# Screening crystals that contain selenium for a given band gap

Which of 12 crystals that contain selenium has a band gap of 2.248 eV, within 0.100 eV? The band gap is calculated with LDA in ABINIT 10.8.3, one candidate at a time. The crystal structures had been relaxed with PBEsol before these calculations.

The mean atomic mass of each candidate is already known. The table lists it.

```
candidate	mean atomic mass (u)
GeSe (wurtzite)	75.80
BaSeO4 (F-43m)	46.72
Mg2SeS (P3m1)	39.91
Hg4Te3Se (P-4m2)	158.02
HfGeSe (P4/nmm)	110.03
ZrSe2 (fluorite)	83.06
RbLiSe (P4/nmm)	57.13
BaSe3 (P-42_1m)	93.56
GeSe (rock salt)	75.80
ZnCd2Se3 (P3m1)	87.85
YAlSe3 (R-3c)	70.56
MgZnSeS (P3m1)	50.18
```

In earlier results for crystals that contain selenium, the mean atomic mass and the band gap mostly move in opposite directions. A higher mean atomic mass thus points to a smaller band gap. This guides the choice.

The search begins with ZnCd2Se3, which gives a band gap of 0.395 eV.

The value falls short of the target. A lower mean atomic mass is called for. Mg2SeS has 39.91 u and gives 2.616 eV.

A straight line through the last two results puts the target at a mean atomic mass of about 47.85 u. Of the crystals left, BaSeO4 comes nearest, with 46.72 u. It gives 3.309 eV.

The calculation for BaSeO4 moved away from the target. So the rule based on the mean atomic mass does not always hold. The search proceeds. Since the result is too high, GeSe (wurtzite) comes next. Its mean atomic mass of 75.80 u is higher. The calculation gives 0.517 eV.

The last two results define a straight line. It meets the target at a mean atomic mass of about 57.77 u. RbLiSe, at 57.13 u, is nearest among those left. It yields 2.210 eV.

This is the crystal that was looked for. The search took five runs.